Our goal is to find, among 9 crystals that contain magnesium, a crystal with an effective electron mass of 0.17 mₑ, to within 0.01 mₑ. The effective electron mass is calculated with LDA in SIESTA, one candidate at a time. Earlier calculations give us the band gap of every candidate, as listed here:

| candidate | band gap (eV) |
|---|---|
| MgZn6CdO8 (Cm) | 0.99 |
| Mg2Cd2TeSe3 (P3m1) | 0.96 |
| Mg2CdSe2S (Cmc2_1) | 2.13 |
| Mg2ZnCdO4 (R-3m) | 2.01 |
| Mg5CdSe4S2 (Cm) | 2.43 |
| Mg6As3P (R-3m) | 0.52 |
| Mg2Zn3O5 (Imm2) | 1.78 |
| MgAgHBr2 (Pmmm) | 2.01 |
| MgBe3O4 (Pm) | 5.63 |

To choose the next candidate, we lean on earlier results for crystals that contain magnesium, which show that those with a larger band gap mostly have a larger effective electron mass.

We start with MgAgHBr2, and its effective electron mass comes out as 0.30 mₑ. The result exceeds the target. The next choice, Mg6As3P, has a smaller band gap of 0.52 eV and gives 0.09 mₑ. The linear estimate from the last two results is a band gap of about 1.09 eV. We take MgZn6CdO8 (0.99 eV), the closest one left, and get 0.17 mₑ. That settles it: this is the crystal we were looking for, found after three runs.